Screening of crystals of space group I-4m2 that contain arsenic by bulk modulus

From a set of 10 crystals of space group I-4m2 that contain arsenic, a crystal with a bulk modulus of 49.9 GPa, allowing a deviation of 0.8 GPa, is to be found. Each candidate is calculated individually in Quantum ESPRESSO 7.5 at the PBE level.

Below, each candidate is listed with its formation energy from earlier calculations.

```
candidate,formation energy (eV/atom)
Al2GaSbAs2,-0.3079
AlGa2SbAs2,-0.3039
Al3As2P,-0.5305
Al2GaAs2P,-0.4816
AlIn2As2P,-0.3126
GaIn2As2P,-0.2621
Ga3BiAs2,-0.1768
LaScAs2O8,-2.1788
AlGa2As2P,-0.4135
In3As2P,-0.2358
```

Candidates are selected using a trend found in earlier results for crystals of space group I-4m2 that contain arsenic: those with a higher formation energy mostly have a lower bulk modulus.

For Al3As2P, the first candidate, the calculated bulk modulus is 72.2 GPa. The last result exceeds the target. A candidate with a higher formation energy is therefore calculated: Ga3BiAs2 (−0.1768 eV/atom), which yields 50.0 GPa. The search ends here, since this crystal reaches the target of 49.9 GPa within the tolerance after two runs.